Target: a maximum zone-centre phonon frequency without LO shift of 592.67 cm⁻¹, within 10.00 cm⁻¹. Candidates: 9 crystals of four elements. Method: PBEsol in SIESTA, one candidate at a time.

Below is the bulk modulus for each candidate. These values come from earlier calculations.

<table>
<tr><th>candidate</th><th>bulk modulus (GPa)</th></tr>
<tr><td>MgZn2CdO4 (P3m1)</td><td>134.07</td></tr>
<tr><td>MgSnPbTe3 (P3m1)</td><td>46.03</td></tr>
<tr><td>MgPbSeS (R3m)</td><td>61.79</td></tr>
<tr><td>CuGePF (P4/mmm)</td><td>95.54</td></tr>
<tr><td>Mg2Cd3TeS4 (I-4m2)</td><td>53.70</td></tr>
<tr><td>TlSbPBr (R3m)</td><td>35.95</td></tr>
<tr><td>SrSn2PbO6 (P4/mmm)</td><td>150.63</td></tr>
<tr><td>NbAu3Te3Se (R3m)</td><td>28.61</td></tr>
<tr><td>KNaGeF6 (F-43m)</td><td>36.60</td></tr>
</table>

Among crystals of four elements, a higher bulk modulus mostly goes with a higher maximum zone-centre phonon frequency without LO shift. Earlier results show this, and the search uses it. Candidate 1 is SrSn2PbO6, with a result of 736.71 cm⁻¹. The result is above the target. Next is MgZn2CdO4, whose bulk modulus is lower, at 134.07 GPa. It gives 595.45 cm⁻¹. This is the crystal the search looked for.